Finding a crystal with a chosen c-axis product of resistivity and mean free path among crystals that contain aluminium

The task is to pick from 14 crystals that contain aluminium the one whose c-axis product of resistivity and mean free path comes within 0.60 ×10⁻¹⁶ Ω m² of 15.45 ×10⁻¹⁶ Ω m². Calculations with PBE in VASP 6.6.1 are run for one candidate at a time.

For each candidate, the Fermi velocity has been calculated before, and we gather these values in the table below.

```
candidate  structure  mean Fermi velocity (×10⁵ m/s)
AlSb        I4_1/amd                           10.35
NbAlN2          P3m1                            3.06
TiAl2Ag         P3m1                            2.31
TiAlAs2        P-4m2                            2.02
Al2SbP          R-3m                            8.60
Al2PN           R-3m                            8.16
AlCo3          P-6m2                            2.94
TiAlCoCu        P4mm                            2.81
AlCoAg          P3m1                            3.12
Hf2AlCu         P3m1                            3.27
Al3Co          P-3m1                            4.24
MnAl          P4/mmm                            4.63
AlNiPt          P3m1                            4.47
TiAl2Co         P3m1                            1.75
```

Earlier results for crystals that contain aluminium show that Fermi velocity and c-axis product of resistivity and mean free path mostly move in opposite directions, so that a higher Fermi velocity tends to go with a smaller value of c-axis product of resistivity and mean free path. We use this to guide the choice among the candidates.

1. The search opens with AlCoAg, whose c-axis product of resistivity and mean free path is 11.85 ×10⁻¹⁶ Ω m².
2. The value lies below the target, so the next candidate should have a lower Fermi velocity. We take TiAl2Co, with 1.75 ×10⁵ m/s, and obtain 19.86 ×10⁻¹⁶ Ω m².
3. If the last two results are joined by a straight line, the target falls at a Fermi velocity of about 2.50 ×10⁵ m/s. The remaining candidate closest to this is TiAl2Ag, with 2.31 ×10⁵ m/s, and we find 15.32 ×10⁻¹⁶ Ω m².

With this result the search ends, since the crystal matches the target of 15.45 ×10⁻¹⁶ Ω m².